# Exercise: the pressure of PbO2 (rutile) as a function of the uniaxial strain along z

Suppose we need PbO2 (rutile) with a pressure of -2.8 GPa, within 0.1 GPa. Which uniaxial strain along z achieves this? Calculations with PBE in the unnamed code will tell. Calculations are available only at the following settings: +0.6, +1.2, +1.8, +2.4 and +3 %.

We begin at +3 % and obtain -3.9 GPa. Recall that stretching a crystal lowers the pressure in it. The value so far being too low, the next run takes +1.8 %, and the result is -2.5 GPa. The results at +1.8 % and +3 % bracket the target. At +2.4 %, in between, we obtain -3.2 GPa. Between the neighbouring settings +1.8 % and +2.4 % lies the target, -2.8 GPa, but neither result is within the tolerance. The search therefore ends without a match. The closest is +1.8 %, giving -2.5 GPa. Interpolating in a straight line gives about +2.06 %.